**GaN (wurtzite): minimum direct gap against biaxial strain in the (11-20) plane**

Which biaxial strain in the (11-20) plane brings the minimum direct gap of GaN (wurtzite) to 2.10 eV? We accept results within 0.01 eV. Each run is done with VASP 6.6.1 at the PBEsol level. Runs are only possible at -3.6, -2.4, -1.2 and 0 %.

Starting point: 0 %. This gives 1.90 eV.

The opening run used one end of the settings. Its value is below what we want. Only the settings on one side can help now. With -2.4 %, the result is 2.05 eV.

From a linear estimate, the target lies at about -3.2 %. We pick -3.6 %, the nearest available setting, and get 2.11 eV.

This matches 2.10 eV within the tolerance. No further runs are needed.

The table below lists every run described above, in the order it was made.

| strain (%) | minimum direct gap (eV) |
|---|---|
| 0 | 1.90 |
| -2.4 | 2.05 |
| -3.6 | 2.11 |